## The mean nearest-neighbour distance of CaSbCN (R3m) as a function of the pressure

We seek the pressure at which CaSbCN (R3m) has a mean nearest-neighbour distance of 1.7385 Å. A deviation of 0.0010 Å is accepted. The mean nearest-neighbour distance is calculated with PBEsol, using VASP 6.6.1. Only the settings 0, 0.5, 1 and 1.5 GPa can be computed. Values between them are not available.

We begin at 0 GPa. The result is 1.7463 Å. The current value is too high. We recall that pressure usually brings the atoms closer together. This points to 0.5 GPa as the next setting, and the calculation gives 1.7390 Å. The result is close enough to 1.7385 Å. The search is complete after two runs.